**Finding a crystal of the desired minimum optical phonon frequency among crystals of four elements**

Calculations with PBEsol in GPAW were made one candidate at a time to find which of 13 crystals of four elements had a minimum optical phonon frequency of 38 cm⁻¹, with a tolerance of 3 cm⁻¹. Previous calculations supplied the volume per atom of all candidates, which are set out in the following table.

```
candidate	structure	volume per atom (Å³)
AlTlAsP	Pmn2_1	24.649
KNaGa2Te4	I422	29.222
TiAlAgIr	F-43m	15.012
MgPbTeSe	R3m	26.835
MgZn2SeS2	I-4m2	21.338
GaIn3Sb2As2	Pmm2	29.714
MgPb2SeS2	P-3m1	23.721
NiIrSiGe	Pmc2_1	13.709
ZnAg2SiS4	I-4	20.207
NaCNO	R3m	14.143
NaSr2SiBr	P4mm	42.279
CdPb2SeS2	P3m1	24.350
HfTiSe2S2	C2	27.382
```

The selection was guided by earlier results for crystals of four elements, in which the minimum optical phonon frequency was mostly lower where the volume per atom was larger.

The search began with MgPbTeSe, which gave 64 cm⁻¹.

The value lay above the target. The next candidate therefore had a larger volume per atom: GaIn3Sb2As2, with 29.714 Å³, which gave 37 cm⁻¹.

This crystal was therefore the one sought, and the search ended after two runs.